We look among 13 crystals of three elements for one with a mean nearest-neighbour distance of 2.3616 Å, within 0.0500 Å. The mean nearest-neighbour distance is calculated with PET-OMat-S in UPET, one candidate after another. The known values of the mean atomic mass for all candidates are collected in the table below.

```
candidate  structure  mean atomic mass (u)
InAuSn2      Heusler                137.30
TaRh6W        P4/mmm                122.78
VGaO4           C2/m                 30.78
CaHfH6          R-3m                 28.08
TcWO6         P4/mmm                 47.10
MnCoPt2         Pmmm                126.01
Fe2Co3Ni3      P-4m2                 58.07
LaAlPb        I4_1md                124.36
NiPdSi         P-62m                 64.40
Y4Sb2Te3       P-43m                109.10
HfVSi2          R-3m                 71.40
Nb5CN4          I4/m                 53.26
FeNi5Pt2      P4/mmm                 92.43
```

To guide the choice, we rely on earlier results for crystals of three elements: in these, a higher mean atomic mass is mostly found together with a larger mean nearest-neighbour distance.

Starting with LaAlPb, we obtain a mean nearest-neighbour distance of 2.9487 Å.

We are above the target, so a crystal with a lower mean atomic mass comes next. For HfVSi2, with 71.40 u, the value is 2.5389 Å.

From a straight line through the two latest results, the target should be near a mean atomic mass of 48.49 u. The nearest candidate left is TcWO6, at 47.10 u, with a result of 1.8887 Å.

A linear estimate based on the last two points places the target at a mean atomic mass of roughly 64.77 u. We therefore calculate NiPdSi, whose mean atomic mass of 64.40 u is closest, and obtain 2.3699 Å.

This is close enough to the target of 2.3616 Å, so this is the crystal we set out to find.